### Which pressure gives Co2NiRhP2 (P-62m) the wanted lattice parameter c

Question: which pressure brings the lattice parameter c of Co2NiRhP2 (P-62m) to 6.569 Å, within 0.020 Å? Method: PBE in the unnamed code. The settings that can be computed are 0, 5, 10 and 15 GPa.

The first calculation is done at 10 GPa. It gives 6.467 Å.

A value that is too low calls for a change of setting. It is known that pressure usually shortens the lattice parameters. This points to 5 GPa. With 5 GPa, the value is 6.561 Å.

This is within the tolerance of the target. The search ends.